Aim: to find which of 11 crystals that contain titanium has a Fermi velocity of 6.319 ×10⁵ m/s, within 0.100 ×10⁵ m/s. The Fermi velocity is calculated with PBEsol in CP2K, one candidate at a time. For each candidate, the volume per atom is already available from previous calculations, as follows.

| candidate | volume per atom (Å³) |
|---|---|
| TiTaSi2 (Pmm2) | 15.0 |
| TiAl3 (I4/mmm) | 15.7 |
| TiN (rock salt) | 9.4 |
| Ti2ZnPd (P4/mmm) | 15.2 |
| TiAl2 (fluorite) | 19.6 |
| TiTaSi2 (R-3m) | 16.3 |
| HfTiSi2 (Pmmm) | 15.8 |
| TiWCN (R3m) | 9.9 |
| TiTe (WC type) | 21.0 |
| TiW3 (Fm-3m) | 15.5 |
| TiCo2Mo (Cmmm) | 12.5 |

The choice is guided by earlier results for crystals that contain titanium: in most of them, a larger volume per atom is accompanied by a lower Fermi velocity.

First to be calculated is TiTe, with 1.926 ×10⁵ m/s.

Below target. Next: TiCo2Mo, smaller volume per atom (12.5 Å³). Result: 3.434 ×10⁵ m/s.

Too low. Moving to a smaller volume per atom, the search takes TiN, whose volume per atom is 9.4 Å³, and obtains 7.391 ×10⁵ m/s.

On a linear estimate the target corresponds to a volume per atom of about 10.2 Å³. Among those left, TiWCN lies closest with 9.9 Å³. Its result is 6.378 ×10⁵ m/s.

This crystal is therefore the one sought, and no further candidates are examined.